At what biaxial strain in the (001) plane does Pt3IrSi4 (Pm) have a mean nearest-neighbour distance of 2.4347 Å, within 0.0010 Å? PBE runs in CP2K are used to find out. Runs are possible only at -3, -1.5, 0, +1.5 and +3 %.

Starting at 0 % yields 2.4257 Å.

Because stretching a crystal usually moves its atoms apart, a value that is too low calls for a move toward +3 %. There the result is 2.4347 Å. Here the search ends, since the result is within the tolerance.